Among 13 crystals that contain zinc, I look for one whose elastic constant C12 is 50.0 GPa within 1.0 GPa. Each candidate gets its own PET-OMat-S+D3(BJ) calculation in UPET 0.3.1.

Earlier calculations provide the mean nearest-neighbour distance for all candidates, as follows.

```
candidate             mean nearest-neighbour distance (Å)
Zn2TeS (P3m1)                                       2.413
LiZnP (half-Heusler)                                2.442
MgZn3Be2Se6 (P31m)                                  2.329
ZnPbI4 (P3m1)                                       3.044
Zn4Te2SeS (P-42m)                                   2.452
ZnCdSe2 (R3m)                                       2.503
MgZn2Te2Se (I-4m2)                                  2.586
ZnCu2GeSe4 (I-4)                                    2.397
Zn2TeSe (I-42d)                                     2.506
Zn2CdTe2Se (I-4m2)                                  2.596
Cs2ZnPbBr6 (I4/m)                                   2.881
Zn3CdO4 (P-4m2)                                     2.020
ZnAl2Se4 (I-4)                                      2.414
```

Earlier results for crystals that contain zinc show that those with a larger mean nearest-neighbour distance mostly have a smaller value of elastic constant C12. I use this to choose the next candidate.

First I calculate MgZn2Te2Se and get 22.1 GPa. Below the target. A crystal with a smaller mean nearest-neighbour distance comes next, Zn3CdO4 with 2.020 Å, giving 73.7 GPa. A linear estimate from the last two results gives a mean nearest-neighbour distance of roughly 2.280 Å. The closest remaining candidate is MgZn3Be2Se6 (2.329 Å), which yields 50.6 GPa. This is the crystal I was looking for, so the search ends here.